This section determines the biaxial strain in the (001) plane at which the volume per atom of Ti2O3 (Pnma) equals 9.453 Å³ to within 0.020 Å³, using PBE calculations in VASP 6.6.1. Only the settings 0, +1, +2 and +3 % are accessible to the calculations.

The search begins at 0 %, where the value is 9.208 Å³. The current value is too low. It is known that stretching a crystal usually gives it more volume. The search therefore moves to +2 %, which yields 9.439 Å³. Since this is within the tolerance, the search terminates here, having required two runs.